Reaching a wanted band gap in HgS (zinc blende) by adjusting the thickness of a film with (110) faces

For HgS (zinc blende), we look for the thickness of a film with (110) faces that brings the band gap to 1.26 eV, allowing a deviation of 0.05 eV, and we do so by running PBE calculations in CP2K. All crystal structures had first been relaxed with PBEsol, and the calculations were then carried out on those structures. In answering this, we are restricted to the settings at which a run can be made, namely 4.2, 8.3, 12.5 and 16.6 Å.

The search opens with a run at 16.6 Å, which gives 0.30 eV. A value that is too low at an end of the range tells us which way to go, since settings exist on one side only. The next step is 8.3 Å, and this run gives 0.77 eV. Going on in the same direction, to 4.2 Å, because the last step did not go far enough, we obtain 1.28 eV. Since this is within the tolerance of the target, the search ends at this point.

It is helpful to see the whole sequence at once, so the table below gives each run described above in the order in which it was carried out.

| thickness (Å) | band gap (eV) |
|---|---|
| 16.6 | 0.30 |
| 8.3 | 0.77 |
| 4.2 | 1.28 |